At what pressure does the lattice parameter a of Ti2AlN (P6_3/mmc) reach 2.92 Å, to within 0.01 Å? We answer this with calculations using PW91 in SIESTA. The set of available settings is limited to 0, 5, 10 and 15 GPa.

A first run at 10 GPa yields 2.94 Å. The value so far is too high. Since pressure usually shortens the lattice parameters, the next setting should be 15 GPa, which gives 2.92 Å. The target of 2.92 Å is met within the tolerance, and the search ends here.